Which of 16 crystals that contain zinc has a minimum direct gap of 1.716 eV, within 0.200 eV? Candidates are calculated one at a time with B3LYP using the unnamed code. The input structures had been relaxed with PBEsol. Below is the mean atomic mass of each candidate, known before the search.

```
candidate,structure,mean atomic mass (u)
ZnS,P6_3mc,49
ZnS,wurtzite,49
ZnHg4S5,I-4m2,103
ZnPb3Te2Se2,R3m,138
Sc2ZnO4,spinel,31
Zn3PbS4,P3m1,66
Zn2Cd2SeS3,P3m1,66
MgZn3S4,P3m1,44
InGaZnO4,R3m,45
Zn3HgTe3S,Pmm2,101
ZnS,zinc blende,49
Zn3CdS4,P3m1,55
ZnS,R3m,49
Mg3Zn2O5,I4/mmm,28
Zn3HgS4,P3m1,66
ZnCdO2,P3m1,52
```

Among crystals that contain zinc, a higher mean atomic mass usually goes with a smaller minimum direct gap. The search uses this to pick the next candidate.

1. For ZnS (R3m), the first candidate, the minimum direct gap is 3.785 eV.
2. The last result is too high. A higher mean atomic mass should help, so Zn3HgTe3S (101 u) is calculated. It gives 1.742 eV.

This crystal meets the target. No further candidates were checked.